Selection from crystals that contain zinc on the basis of minimum direct gap

We require a crystal, from 9 crystals that contain zinc, whose minimum direct gap is 3.092 eV (tolerance 0.070 eV). Each candidate is calculated in turn with SIESTA 5.4.2 at the PBE level. Relaxed structures from PBEsol served as the starting point for these calculations.

The mean atomic mass of each candidate is already known and is listed below.

| candidate | structure | mean atomic mass (u) |
|---|---|---|
| CaZnO2 | P3m1 | 34.4 |
| Mg2Zn2Te3S | Pm | 74.3 |
| Zn2Al3InO8 | R-3m | 32.5 |
| ZnPdP4 | Pc | 49.3 |
| ZnCu2SiS4 | Pmn2_1 | 43.6 |
| ZnSiO3 | Imm2 | 28.3 |
| Sr2ZnMoO6 | Fm-3m | 43.3 |
| Zn3AlInO6 | R3m | 39.4 |
| Mg2Zn3SeS4 | R3m | 45.2 |

The selection draws on earlier results for crystals that contain zinc, in which a higher mean atomic mass has mostly been accompanied by a smaller minimum direct gap.

We began with Mg2Zn2Te3S, which gives 0.836 eV. Next comes Zn3AlInO6, chosen for its lower mean atomic mass of 39.4 u because the last result was too low, and it yields 1.561 eV. The value falls short of the target. We therefore moved to Zn2Al3InO8, whose mean atomic mass is lower at 32.5 u, and obtained 3.101 eV. That identifies the crystal sought. The search is complete after three runs.